To identify the strain along [010] under uniaxial stress giving a band gap of 3.87 eV (tolerance 0.01 eV) for ZrHfO4 (Pc), we performed PBE calculations in GPAW at several settings. Runs are available at -2, -1, 0, +1 and +2 % and at no other settings.

A calculation at 0 % gives a value of 3.92 eV. As the result lies above the target and one point alone does not show which way to proceed, we tried -2 % next, obtaining 3.96 eV. The last two values, joined by a straight line, point to about +2.5 %. Since +2 % is the closest available setting, it was used next and gives 3.87 eV. This meets the target within the tolerance, and the search is therefore complete.